The task is to find the thickness of a film with (10-10) faces that brings the surface energy of InP (wurtzite) to 0.496 J/m² within 0.005 J/m². I use PBEsol in VASP 6.6.1 for each run. For the calculations, I am limited to 3.6, 7.2, 10.8 and 14.4 Å.

The first run, at 7.2 Å, gives 0.577 J/m². This is too high, and one run does not tell me which way to go, so I try 14.4 Å. It gives 0.594 J/m². The last step went the wrong way, so I try 3.6 Å on the other side. It gives 0.495 J/m². The result lies within the tolerance, and I end the search.

All runs from the steps above are listed below in the order I made them.

<table>
<tr><th>thickness (Å)</th><th>surface energy (J/m²)</th></tr>
<tr><td>7.2</td><td>0.577</td></tr>
<tr><td>14.4</td><td>0.594</td></tr>
<tr><td>3.6</td><td>0.495</td></tr>
</table>